The task is to find, among 12 crystals of space group Cm, one with a shear modulus of 99.58 GPa to within 3.00 GPa. I run SevenNet-0 in SevenNet for one candidate after another.

Earlier calculations provide the volume per atom for all candidates, as follows.

| candidate | volume per atom (Å³) |
|---|---|
| Zn5Te3Se2 | 27.090 |
| Sc3GaInN5 | 11.501 |
| La2TaSbO8 | 14.044 |
| MgCd4HgSe3S3 | 27.707 |
| Al4BP5 | 18.799 |
| Al5InSbAs4P | 24.838 |
| ZrHfTiNi3Sn3 | 18.720 |
| Ag2HgSiTe2SeO | 26.805 |
| AlGa2AsP2 | 21.704 |
| HfTa4NbN6 | 11.035 |
| Co4Cu | 11.142 |
| Mg3ZnCdO5 | 13.140 |

Earlier results for crystals of space group Cm show that those with a larger volume per atom mostly have a smaller value of shear modulus. I use this to choose the next candidate.

1. First I calculate La2TaSbO8 and get 60.14 GPa.
2. Since this falls short, the next candidate should have a smaller volume per atom. I choose HfTa4NbN6, at 11.035 Å³, and get 107.63 GPa.
3. From the last two results, a linear estimate puts the target at a volume per atom of about 11.545 Å³. Among the remaining crystals, Sc3GaInN5 is closest with 11.501 Å³. It gives 100.43 GPa.

Sc3GaInN5 meets the target with 100.43 GPa, after three runs.